### How the thickness of a film with (100) faces is chosen to give NbGeSb (P4/nmm) a wanted density of states near the Fermi level

A value of the thickness of a film with (100) faces is looked for at which the density of states near the Fermi level of NbGeSb (P4/nmm) lies within 0.02 states/eV per atom of 0.92 states/eV per atom. The calculations are done in Quantum ESPRESSO with PBEsol. Runs are restricted to a fixed set of settings, namely 3.7, 5.5, 7.4 and 9.2 Å.

At 9.2 Å, the first run gives 0.67 states/eV per atom. The search was started at an extreme setting, and the result came out too low. Only one direction is left open. With 7.4 Å, the next run yields 0.80 states/eV per atom. Moving in the same direction as before, the next run is made at 5.5 Å. This is done because the last step went the right way but not far enough. It gives 0.93 states/eV per atom. The result is close enough to the target, 0.92 states/eV per atom, and no further runs are needed. In total, three runs were made.